Target: a shear modulus of 21.5 GPa, within 1.0 GPa, among 10 crystals of space group I-42d that contain sulfur. Candidates are computed in turn with PET-OMAD-S in UPET 0.3.1.

Earlier calculations give the volume per atom of each candidate:

| candidate | volume per atom (Å³) |
|---|---|
| Y2CdS4 | 23.5 |
| NaGaS2 | 22.6 |
| LiAlS2 | 19.5 |
| CsInS2 | 31.3 |
| SiS2 | 21.8 |
| NaAlS2 | 22.3 |
| CuBS2 | 13.8 |
| CuInS2 | 20.8 |
| NaInS2 | 26.3 |
| GaCuS2 | 18.3 |

For crystals of space group I-42d that contain sulfur, earlier results suggest that the shear modulus is mostly lower where the volume per atom is larger, so the choice follows the volume per atom.

First up is SiS2, at 14.9 GPa. The result is too low. Next comes LiAlS2, whose volume per atom is smaller (19.5 Å³). It gives 21.5 GPa. With this result the search has found its crystal, after two runs.